## Strain along [0001] under uniaxial stress as a control on the minimum direct gap of InGaZnO4 (R3m)

We ask at which strain along [0001] under uniaxial stress the minimum direct gap of InGaZnO4 (R3m) reaches 1.51 eV, within 0.01 eV, and answer this with calculations using optB88-vdW in VASP. The crystal structures rest on a relaxation with LDA, carried out before the present calculations. Runs are available at -4.5, -3, -1.5 and 0 % and at no other settings.

Starting at 0 %, we find 1.41 eV. Because the opening run already sits at the end of the range and falls short of the target, the search can only continue in one direction. The next run uses −1.5 % and yields 1.46 eV. The linear estimate from the last two runs points to about −3.0 %. We run the nearest available setting, −3 %, and obtain 1.51 eV. This meets the target of 1.51 eV within the tolerance, so no further runs are needed.

The following table collects each run in turn, from first to last.

<table>
<tr><th>strain (%)</th><th>minimum direct gap (eV)</th></tr>
<tr><td>0</td><td>1.41</td></tr>
<tr><td>−1.5</td><td>1.46</td></tr>
<tr><td>−3</td><td>1.51</td></tr>
</table>